For GaTe (single layer), I look for the biaxial strain in its plane that brings the maximum zone-centre phonon frequency without LO shift to 284.06 cm⁻¹, with a tolerance of 0.60 cm⁻¹. Each run is a PET-MAD-S 1.6 calculation in UPET. For this question, I am limited to -1, 0, +1 and +2 %.

A run at +1 % comes first, and it yields 285.68 cm⁻¹. The value is too high. With only one run I cannot tell in which direction to move, so I try 0 % next and obtain 288.63 cm⁻¹. Fitting a straight line through the two latest runs, I estimate +1.5 %. At +2 %, the closest setting available, the value is 282.76 cm⁻¹. I have to stop here without a setting that works. The target, 284.06 cm⁻¹, falls between the results for +1 % and +2 %, and these are adjacent settings. The nearer result belongs to +2 % (282.76 cm⁻¹). Linear interpolation gives about +1.6 % for the target.

For reference, here are all the runs from this section, in the order I carried them out.

\begin{tabular}{lr}
\hline
strain (\%) & max. phonon at Γ, no LO shift (cm⁻¹) \\
\hline
1 & 285.68 \\
0 & 288.63 \\
2 & 282.76 \\
\hline
\end{tabular}